To locate the biaxial strain in the (001) plane that brings the mean nearest-neighbour distance of Ni3Pd2PtSi3 (Pm) to 2.349 Å (tolerance 0.001 Å), we carried out a series of PBE calculations with VASP 6.6.1. Calculations are available only at the following settings: -2, -1, 0, +1 and +2 %.

At 0 %, the calculation gives 2.355 Å.
Because stretching a crystal usually moves its atoms apart, a value that is too high indicates on which side the target lies. The next run was therefore made at −1 % and yielded 2.349 Å.
This lies within the tolerance of the target value, and the search therefore stops here.